## Candidate search for a given elastic constant C11 among crystals of space group Pm-3m

Target: an elastic constant C11 of 109.32 GPa, within 20.00 GPa, among 12 crystals of space group Pm-3m. Candidates are calculated one at a time with SevenNet-l3i5 in SevenNet.

The volume per atom of each candidate is known from earlier calculations:

| candidate | volume per atom (Å³) |
|---|---|
| La3SnO | 26.050 |
| Ti3InN4 | 10.506 |
| Hf3InN4 | 12.058 |
| Mg4N | 16.580 |
| Sc3CdC | 19.015 |
| AlFe3C | 10.587 |
| Zr3InN4 | 12.560 |
| VMn3N | 10.169 |
| Mn4N | 10.490 |
| Al3NiN | 11.867 |
| Ho3ScN4 | 13.853 |
| Ca3SnO | 22.816 |

For crystals of space group Pm-3m, earlier results indicate that elastic constants C11 mostly fall as volumes per atom rise. Candidates are chosen accordingly. Candidate 1, La3SnO: elastic constant C11 86.36 GPa. Below target. Sc3CdC, whose volume per atom is smaller at 19.015 Å³, gives 174.56 GPa. A straight line through the last two results puts the target at a volume per atom of about 24.219 Å³. Nearest among those left: Ca3SnO (22.816 Å³), giving 93.91 GPa. This crystal satisfies the search for 109.32 GPa. Total: three runs.